# Target band gap among crystals that contain silver

This page records a search among 12 crystals that contain silver for a band gap of 2.40 eV, within 0.10 eV. Each candidate is calculated in turn with r2SCAN in Quantum ESPRESSO. All structures had been relaxed beforehand, with PBE.

The table below gives the known mean atomic mass of every candidate.

```
candidate	mean atomic mass (u)
Cu3AgSO (R3m)	57.8
Li4AgCl5 (I4/mmm)	31.3
Rb3K3Ag2O2 (P-4m2)	62.1
AgAu (WC type)	152.4
RbK2Cr2AgO8 (P-3m1)	36.0
AgBS2 (I-42d)	45.7
TiAg (P4/nmm)	77.9
AlAg (C2/m)	67.4
K3Cr2AgO8 (P-3m1)	32.7
CaAgP (P-62m)	59.6
LiNb2AgO6 (R3)	39.7
KAg2PS4 (I-42m)	51.8
```

The candidates were chosen with the help of a trend seen in earlier results for crystals that contain silver: where the mean atomic mass is higher, the band gap is mostly smaller.

First, Cu3AgSO is tried, giving 1.22 eV.

Since the value is too low, a lower mean atomic mass is looked for. K3Cr2AgO8 (32.7 u) is chosen and gives 2.60 eV.

Following a straight line through the last two results, a mean atomic mass of about 36.3 u should fit. RbK2Cr2AgO8, with 36.0 u, is the nearest remaining and gives 2.63 eV.

The result for RbK2Cr2AgO8 moved away from the target, against the rule of thumb, so the mean atomic mass is not all that counts. The search is continued. Since the value is too high, a higher mean atomic mass is looked for. LiNb2AgO6 (39.7 u) is chosen and gives 2.87 eV.

Against the rule of thumb, LiNb2AgO6 led further from the target, which shows that more than the mean atomic mass matters. The search is continued nonetheless. Since the value is too high, a higher mean atomic mass is looked for. KAg2PS4 (51.8 u) is chosen and gives 1.58 eV.

The linear estimate from the last two results is a mean atomic mass of about 44.1 u. The remaining candidate nearest to that is AgBS2, at 45.7 u, and it gave 2.45 eV.

The search is complete at this point. The crystal sought is this one, found after six runs.